Here we search for the share of In replaced by Hg that gives InSb (zinc blende) a lattice parameter a of 6.6075 Å, within 0.0010 Å. Each run is a calculation with PET-OMat-S in UPET. For this question, the runs are limited to 0, 6.25, 12.5 and 25 %. Other settings cannot be computed here.

We start at 0 % and get 6.6340 Å. Here is what we know so far: the first run used the end of the range, and its value is too high. The remaining settings all lie on one side of it. Trying 12.5 % next, we get 6.6184 Å. A linear estimate based on the last two runs points to about 21.2 %. At 25 %, the nearest available setting, the result is 6.6075 Å. This falls within the tolerance, so the search is finished.